Among 12 crystals of space group P6_422, we look for a density of 5.43 g/cm³, within 0.30 g/cm³, and run PBE in the unnamed code on one candidate at a time.

The following table lists the mean atomic mass, known beforehand for every candidate.

```
candidate,mean atomic mass (u)
C,12.0
BeS,20.5
VSi2,35.7
CuW2,143.7
AlO2,19.7
Ge,72.6
LiP2,23.0
B2Te,49.7
NbSi2,49.7
TaSi2,79.0
Si,28.1
K,39.1
```

Among crystals of space group P6_422, a higher mean atomic mass mostly goes with a higher density, according to earlier results. The search uses this to pick the next candidate.

AlO2 comes first and gives 3.21 g/cm³. Too low. The next candidate, K, has a higher mean atomic mass (39.1 u) and yields 0.71 g/cm³. The result for K moves away from the target, against the rule of thumb, so the mean atomic mass is not all that counts. The search goes on. Since the value lies below the target, we choose a higher mean atomic mass and calculate TaSi2 (79.0 u), which gives 8.95 g/cm³. A linear estimate from the last two results suggests a mean atomic mass of about 62.0 u. Among those left, Ge is closest with 72.6 u. Its result is 5.56 g/cm³. It is the crystal the search is after, so no further candidate is checked.